Finding the biaxial strain in the (0001) plane that gives MgSiO3 (R-3) a chosen band gap

This example asks at which biaxial strain in the (0001) plane the band gap of MgSiO3 (R-3) equals 8.185 eV, to within 0.030 eV. We answer it by calculations in VASP with mBJ. These calculations start from structures that had been relaxed with PBE, not with the method used for the values themselves. Calculations are available only at the following settings: -3, -2, -1 and 0 %.

A first run at -1 % yields 7.829 eV.

Too low, then. One result alone does not show the direction, so the next run is at -3 %. The result is 8.193 eV.

That is close enough to 8.185 eV, and the search stops after two runs.